## Finding a target mean nearest-neighbour distance among crystals that contain indium

We search 13 crystals that contain indium for one whose mean nearest-neighbour distance equals 2.5875 Å within 0.0300 Å. Each candidate in turn gets a calculation with PBE in VASP. Each candidate comes with a known mean atomic mass, as listed below:

```
candidate	mean atomic mass (u)
GaInBiP (Pmm2)	106.12
Sc2In3BN6 (Cm)	44.10
Ga4In4Sb3As3P2 (C2)	86.89
AlGaIn2N4 (I-42m)	47.80
AlGaInAs3 (P3m1)	72.72
In2CuAgS4 (I-4)	66.16
Y2Sc3In3N8 (Pmm2)	48.07
GaInCu2O4 (Pnnm)	46.95
InB3Sb4 (Pm)	79.29
Al2In3As3P2 (R3m)	68.51
MnIn2Ni (P4/mmm)	85.82
InAuSb2 (P3m1)	138.83
AlIn2 (I4/mmm)	85.54
```

Earlier results for crystals that contain indium guide the search. In these crystals, the mean nearest-neighbour distance is mostly larger when the mean atomic mass is higher.

For Sc2In3BN6, the first candidate, the calculated mean nearest-neighbour distance is 1.9868 Å. Too low, so we pick a crystal with a higher mean atomic mass, namely Ga4In4Sb3As3P2 at 86.89 u. It yields 2.5699 Å. So the search ends here, with the crystal it looks for.